Crystals of space group Pmm2 that contain sulfur and the search for a wanted band gap

Using r2SCAN in the unnamed plane-wave code, we calculate the band gap of 13 crystals of space group Pmm2 that contain sulfur one after the other until one reaches 1.27 eV within 0.09 eV.

Previous calculations provide the mean nearest-neighbour distance of all candidates, and the following table summarizes them.

```
candidate    mean nearest-neighbour distance (Å)
MgZr2PbS6                                   2.45
MgZn5S6                                     2.34
Zr2CdPbS6                                   2.50
MnCd3S4                                     2.48
ZnCdSeS                                     2.44
ScGeBiTe2S2                                 2.60
Hg4SeS3                                     2.58
MgCdSeS                                     2.51
Zn4TeSe2S                                   2.42
HgPbSeS                                     2.68
Zn4SeS3                                     2.35
Cd4SeS3                                     2.56
Pb6Te3Se2S                                  3.07
```

The choice of the next candidate follows a trend seen in earlier results for crystals of space group Pmm2 that contain sulfur: a larger mean nearest-neighbour distance mostly comes with a smaller band gap. For HgPbSeS, our first candidate, the calculation yields 0.55 eV. The value lies below the target. We therefore choose Zr2CdPbS6, with a smaller mean nearest-neighbour distance of 2.50 Å, and obtain 1.25 eV. Here the result agrees with the target of 1.27 eV, which identifies this crystal as the one sought.